Our aim is to tune the biaxial strain in the (001) plane until the mean nearest-neighbour distance of Al3Co2Cu (C2/m) equals 2.459 Å within 0.002 Å, with every step computed using PBE in VASP 6.6.1. A run is possible at each of -3.6, -2.4, -1.2 and 0 %, and these are the only settings we can use.

A first calculation at -3.6 % returns 2.442 Å. The result up to this point is too low. It is known that stretching a crystal usually moves its atoms apart, so the setting has to be shifted accordingly, and with -1.2 % the calculation gives 2.474 Å. From the last two points, a straight line hits the target at about -2.3 %. Running at -2.4 %, as close as the settings allow, yields 2.459 Å. With this result inside the tolerance, the search stops, having taken three runs in total.